Searching films that contain oxygen for a target ionisation energy

We search 11 films that contain oxygen for an ionisation energy of 6.549 eV within 0.100 eV, computing one candidate at a time with PBEsol in the unnamed code.

Previous calculations supply the band gap of all candidates, listed below.

| candidate | crystal structure | film | band gap (eV) |
|---|---|---|---|
| ThHfAg2P2O2(100) | – | 8 Å, Hf at the surface | 0.237 |
| ThSeO(100) | P4/nmm | 4.0 Å | 2.758 |
| HfO2(110) | – | 11 Å, O at the surface | 3.881 |
| Gd2SeO2(0001) | – | 12 Å, Se at the surface | 0.732 |
| KBrO3(11-20) | R3m | 11.8 Å | 4.014 |
| GeTe2O6(010) | P2_1/c | 10.3 Å | 2.575 |
| ZnMoO4(001) | P2/c | 4.9 Å | 3.239 |
| SrCaO4(100) | I422 | 12.1 Å | 2.397 |
| ZrTiPb2O6(010) | Amm2 | 8.0 Å | 2.695 |
| CdO(001) | P4_2/mnm | 7.2 Å | 0.627 |
| BaNiO3(11-20) | P6_3mc | 11.2 Å | 0.633 |

Among films that contain oxygen, those with a larger band gap mostly have a higher ionisation energy in earlier results, and this guides our choice.

You start with CdO(001), which gives 5.911 eV. Too low, so you choose Gd2SeO2(0001), whose band gap is larger at 0.732 eV. The calculation gives 6.264 eV. That is too low, so the next candidate has a larger band gap: SrCaO4(100), with 2.397 eV. It gives 3.749 eV. The rule of thumb fails for SrCaO4(100), whose result lies further from the target. Other factors besides the band gap matter, and the search continues. Since the value falls short of the target, KBrO3(11-20) comes next, with a larger band gap of 4.014 eV. It gives 6.531 eV. The value is close enough to 6.549 eV, so this crystal is the answer.